The maximum zone-centre phonon frequency without LO shift of Zr2HfTiO8 (I-42m) is to be brought to 752.57 cm⁻¹, within 0.40 cm⁻¹, by choosing the biaxial strain in the (110) plane. The calculations use the unnamed code with r2SCAN. Calculations can be done at -3, -2, -1 and 0 % and at no other setting.

The search begins at 0 %, with a result of 751.45 cm⁻¹. A value that is too low at the outermost setting leaves a single direction open. The search therefore continues with -2 % and obtains 757.60 cm⁻¹. Since the target falls between the results at -2 % and 0 %, a run at -1 %, which lies between the two, comes next and gives 752.47 cm⁻¹. This agrees with 752.57 cm⁻¹ to within the tolerance, and the search is complete.